Calculations with rigid-ion Morse (LAMMPS 22 Jul 2025) were used to establish which biaxial strain in the (0001) plane brings the volume per atom of Al2O3 (R-3c) to 8.501 Å³, with a tolerance of 0.020 Å³. Only the settings -1.5, -0.75, 0, +0.75 and +1.5 % were accessible in the calculations.

Starting at 0 %, the calculation yields 8.337 Å³. Because stretching a crystal usually gives it more volume, a result that is too low points to +0.75 % as the next setting. That run gives 8.425 Å³. From a straight line through the two most recent results, the target should be met at roughly +1.40 %. At +1.5 %, the nearest available setting, the result is 8.513 Å³. Since this is within the tolerance, no further runs are needed, and the search is complete after three runs.

Below, the complete set of runs described in this section is given in the sequence in which they were made.

```
strain (%)  volume per atom (Å³)
0                          8.337
0.75                       8.425
1.5                        8.513
```